The aim was to find the biaxial strain in the (110) plane at which the density of TaNb2Ru2W (P4mm) reached 12.702 g/cm³, within 0.010 g/cm³. This was done with SevenNet-l3i5 calculations in SevenNet. Runs could be performed only at -0.75, 0, +0.75 and +1.5 %.

The search began at 0 %, which gave 12.633 g/cm³. At this stage the result was too low. It is known that stretching a crystal usually lowers its density, so the search moved to -0.75 %. There the value was 12.701 g/cm³. This was within the tolerance, and the search ended there.